Calculations with r2SCAN in VASP are used to search 11 crystals that contain germanium for one with a minimum direct gap of 2.716 eV, within 0.200 eV. Only one candidate is calculated at a time.

For each candidate, the volume per atom has been calculated previously. These values are collected in the table.

| candidate | structure | volume per atom (Å³) |
|---|---|---|
| Ge4SnTe2Se3 | I4mm | 25.9 |
| Sc2Ge2O7 | C2/m | 12.6 |
| Ge2SnO6 | C2/c | 13.3 |
| GeSnO4 | F-43m | 24.7 |
| GeTe | rock salt | 26.6 |
| Si3Ge3N8 | C2 | 10.4 |
| GeSe2 | P6_222 | 34.7 |
| Ru4SiGe3 | R3 | 14.0 |
| Y2Ge2O7 | Fd-3m | 11.1 |
| ZrHf2GeO8 | Pm | 19.2 |
| Ge3N4 | P31c | 12.4 |

For crystals that contain germanium, earlier results indicate that the minimum direct gap is mostly smaller where the volume per atom is larger. This trend is used in choosing the next candidate.

For Sc2Ge2O7, taken first, the minimum direct gap comes out as 5.102 eV.

The value lies above the target. A candidate with a larger volume per atom is therefore needed, and GeSnO4, with 24.7 Å³, is calculated, giving 2.802 eV.

Since the target of 2.716 eV is met within the tolerance, this crystal is taken as the answer.